# Searching crystals with the zinc-blende structure for a given band gap

Using PBEsol+D3(BJ) in VASP, we go through 12 crystals with the zinc-blende structure one at a time, looking for a band gap of 1.027 eV within 0.060 eV. From earlier calculations we already know the volume per atom of each candidate:

```
candidate  volume per atom (Å³)
TlAs                      29.29
BeO                        6.76
InAs                      27.42
AlAs                      22.31
AlP                       19.99
GaP                       19.57
SnC                       15.80
GaAs                      22.02
CdS                       24.16
InP                       24.70
BP                        11.31
CdTe                      32.97
```

Among crystals with the zinc-blende structure, a larger volume per atom mostly goes with a smaller band gap, according to earlier results. That helps us pick the next candidate. First up is BeO, with a band gap of 6.698 eV. Too high, so we move to a larger volume per atom and try TlAs (29.29 Å³), which gives 0.000 eV. By a linear estimate, the target should sit at a volume per atom near 25.84 Å³. So we try InP, whose volume per atom of 24.70 Å³ is closest, and obtain 0.715 eV. Drawing a straight line through the two latest results, we expect the target near a volume per atom of 22.70 Å³. We take AlAs (22.31 Å³) and get 1.291 eV. Going by a straight line through the last two points, a volume per atom of about 23.41 Å³ should hit the target. The nearest candidate left is CdS (24.16 Å³), giving 1.063 eV. That matches 1.027 eV within the tolerance, so this crystal is our answer.